This section looks for the biaxial strain in the (110) plane that gives Rb2Se (antifluorite) a minimum direct gap of 1.95 eV, allowing a tolerance of 0.01 eV. The calculations were carried out with PBE in the unnamed plane-wave code. In practice, runs were possible at the following settings and no others: 0, +0.8, +1.6 and +2.4 %.

Starting at 0 % gives a value of 2.07 eV. The first run used the setting at one end of the available range, and the value it gave was too high. This meant that only the settings on one side of it were left to try, so the next run used +1.6 %, which gave 1.99 eV.

The last two runs, joined by a straight line, point to about +2.40 %. At +2.4 %, the closest setting to that, the value is 1.95 eV. This lies close enough to the target of 1.95 eV, and the search was therefore stopped after three runs.

A summary of each run, in the sequence in which they were made, is given in the table below.

```
strain (%)  minimum direct gap (eV)
0                              2.07
1.6                            1.99
2.4                            1.95
```